## A search of crystals that contain tellurium for a given density

Given 13 crystals that contain tellurium, we look for one whose density equals 4.7 g/cm³ within 0.1 g/cm³, calculating candidates one by one with PBEsol in VASP. The table lists the known mean atomic mass of every candidate.

| candidate | mean atomic mass (u) |
|---|---|
| MgCd2TeS2 (P3m1) | 73.5 |
| K2LaLuTe4 (C2/m) | 112.8 |
| Mg4Te3Se (P-43m) | 69.9 |
| Ba4GeTe4Se (R3m) | 121.1 |
| Na2Zn3Te4 (P-43m) | 83.6 |
| Ge5Te2Se3 (R-3m) | 85.5 |
| ScRh6Te2C2 (Pm) | 85.6 |
| Rb6Te2Se (Immm) | 94.1 |
| Mg3Te2S (Immm) | 60.0 |
| Mg7CdTe2Se2S4 (Pm) | 51.5 |
| Y2Tl2TeS3 (Cm) | 101.3 |
| Mg3CdTe2Se2 (Pmmm) | 74.8 |
| ZnCoTe2 (R3m) | 94.9 |

Earlier results for crystals that contain tellurium show that those with a higher mean atomic mass mostly have a higher density. This guides the choice of the next candidate.

For ScRh6Te2C2, the first candidate, the calculation gives 9.5 g/cm³. This result is too high. A crystal with a lower mean atomic mass is tried next. That is Mg7CdTe2Se2S4, with a mean atomic mass of 51.5 u. It gives 3.3 g/cm³. Drawing a straight line through the last two points gives a target mean atomic mass of about 59.2 u. The candidate closest to this is Mg3Te2S, with 60.0 u. It yields 4.4 g/cm³. From the last two results, a linear estimate gives a mean atomic mass of roughly 62.3 u. Among the candidates left, Mg4Te3Se is nearest with 69.9 u. The result is 3.7 g/cm³. Contrary to the expected trend, Mg4Te3Se lies further from the target. The mean atomic mass alone does not decide the outcome, and we proceed. Since the result lies below the target, Na2Zn3Te4 comes next, with a higher mean atomic mass of 83.6 u. Its value is 4.7 g/cm³. The result for Na2Zn3Te4, 4.7 g/cm³, satisfies the condition. The search ends after five runs.